Which of the films with (11-20) faces that contain phosphorus has the wanted ionisation energy?

Question: which of these 9 films with (11-20) faces that contain phosphorus reaches an ionisation energy of 4.61 eV, within 0.03 eV? We answer it with PBE in VASP, one candidate per run.

Earlier calculations give the band gap of each candidate. The table lists them.

| candidate | crystal structure | film | band gap (eV) |
|---|---|---|---|
| CdSnP2(11-20) | R3m | 4.2 Å | 1.35 |
| Al2GaAsP2(11-20) | P3m1 | 7.9 Å | 1.26 |
| In4BiSbP2(11-20) | – | 9 Å, Bi at the surface | 0.80 |
| Al2GaP3(11-20) | P3m1 | 7.8 Å | 1.38 |
| AlInSbP(11-20) | R3m | 8.5 Å | 0.92 |
| Ga4InAs2P3(11-20) | R3m | 4.0 Å | 1.77 |
| GaIn2As2P(11-20) | P3m1 | 4.2 Å | 1.65 |
| AlInP2(11-20) | R3m | 8.1 Å | 1.52 |
| Al3GaAs3P(11-20) | R3m | 4.0 Å | 1.91 |

This rule holds for films with (11-20) faces that contain phosphorus in earlier results: if the band gap is larger, the ionisation energy is mostly higher too. It guides the search.

First we calculate Al2GaAsP2(11-20). Its ionisation energy is 5.46 eV.

This is too high. So we pick a crystal with a smaller band gap: In4BiSbP2(11-20), with 0.80 eV. It gives 4.60 eV.

This is the crystal we were looking for.